**Selecting among sheets that contain bismuth by ionisation energy**

This section identifies which of 12 sheets that contain bismuth reaches an ionisation energy of 5.24 eV to within 0.05 eV. Each candidate is calculated in turn with r2SCAN+D3(BJ) in VASP 6.6.1. Values of band gap for all candidates, known from earlier calculations, are collected in the table below.

```
candidate                      form  band gap (eV)
BiSb3Se6               single layer           0.85
Bi2Sb2Te5Se                3 layers           0.50
BiIO                   single layer           1.93
BiSb3Te3Se3                2 layers           0.54
Bi4Sb2Te9              single layer           1.01
Bi2Sb4Te9              single layer           0.97
BiSb3Te6                   2 layers           0.68
SrBiS2F                single layer           1.13
BiSbS2I2                   2 layers           1.94
Bi2Se3                     3 layers           0.75
Bi2S3        turned 180°, S over Bi           1.15
Bi2S2O                     2 layers           0.91
```

Among sheets that contain bismuth, a larger band gap mostly goes with a higher ionisation energy, according to earlier results. The search uses this trend.

1. The first candidate is Bi4Sb2Te9, with a calculated ionisation energy of 5.31 eV.
2. Since the result exceeds the target, the next candidate has a smaller band gap. This is Bi2Sb4Te9 (0.97 eV), which gives 5.23 eV.

With a result matching 5.24 eV, this crystal is the one sought, identified after two runs.